# Screening crystals that contain phosphorus for a target density

Calculations with PBEsol in VASP were run on one candidate at a time to find which of 12 crystals that contain phosphorus had a density of 4.5 g/cm³, within 0.1 g/cm³. Values of mean atomic mass, available in advance for all candidates, are listed here.

```
candidate  structure  mean atomic mass (u)
B4P3N          P-43m                    19
Ca2Y2P2C       P-6m2                    47
Al3InP4         Amm2                    40
LiAlPBr       P6_3mc                    36
SrLiAl3P4      P-43m                    33
Nb2AsP            Cm                    73
Al3SbP2         P3m1                    44
Ga5In3P8          Pm                    59
LuAlP2          P3m1                    66
Ga3InSb3P         Pm                    90
InPO4           Cmcm                    35
Ga3PN2          Imm2                    45
```

For crystals that contain phosphorus, earlier results indicated that density mostly rose with mean atomic mass, with a higher mean atomic mass giving a higher density. Candidates were chosen accordingly. The first calculation, for Ca2Y2P2C, gave 3.3 g/cm³. The value was too low. The search moved to a higher mean atomic mass with LuAlP2 (66 u), which gave 4.5 g/cm³. This crystal was within the tolerance of the target, and the search ended after two runs.